Tuning the minimum direct gap of CaV2O6 (C2/m) by pressure

We look for the pressure at which the minimum direct gap of CaV2O6 (C2/m) reaches 2.533 eV, within 0.010 eV, using PBEsol in GPAW 26.7.0. Prior to these calculations, each structure was relaxed using PBE. Only the settings 0, 1.5, 3 and 6 GPa are available for runs.

First, at 0 GPa: 2.745 eV. Because the first run already sat at one end of the range and came out too high, the search can only move to one side. With 1.5 GPa, the result is 2.712 eV. That moved toward the target without reaching it. Further on, 3 GPa gives 2.682 eV. The step went the right way but not far enough, so we go on to 6 GPa. It gives 2.531 eV. Since this falls within the tolerance, no further run is needed. An interpolation between runs gives about 5.96 GPa for exactly 2.533 eV.